Finding the biaxial strain in the (001) plane that gives Ga4Sb3P (P-43m) a chosen density

We ask at which biaxial strain in the (001) plane the density of Ga4Sb3P (P-43m) reaches 5.100 g/cm³, within 0.006 g/cm³, and answer with PET-OMat-S calculations in UPET 0.3.1. The answer has to come from a fixed set of settings, because runs are possible only at -0.5, 0, +0.5 and +1 %.

We start with +0.5 % and obtain 5.054 g/cm³. So far the result is too low. We know that stretching a crystal usually lowers its density. This points us to 0 %, and the run there gives 5.082 g/cm³. We fit a straight line to the last two runs and read off about -0.32 %. The run at -0.5 %, nearest to that, gives 5.110 g/cm³. No available setting meets the tolerance. The target of 5.100 g/cm³ falls between -0.5 % and 0 %, of which -0.5 % comes closer with 5.110 g/cm³. Interpolating linearly between them, we expect the target at roughly -0.32 %.